The question is at which pressure the change in volume per atom of AlB4As2N3 (Cm) reaches -4.59 %, within 0.50 %. I approached it with rev-vdW-DF2 calculations in VASP. It should be said that the calculations are restricted to 1, 2, 3 and 4 GPa.

At 4 GPa, the calculation gives -9.30 %. An extreme setting was used first, and the value it produced is too low. The remaining options are all on one side, so the next run is at 3 GPa, with the result -7.57 %.

A straight line through the last two runs reaches the target at about 1.3 GPa. The nearest available setting is 1 GPa, which gave -3.09 %. Drawing a straight line through the two most recent points puts the target near 1.7 GPa, so the next run is at 2 GPa, the closest setting available, and it yields -5.55 %. Between 1 GPa and 2 GPa, two adjacent settings, the result passes the target of -4.59 %, but neither lies within the tolerance. The search therefore concludes without a match. The nearest result is that of 2 GPa, at -5.55 %, and a straight line between the two results suggests the target would be reached at approximately 1.6 GPa.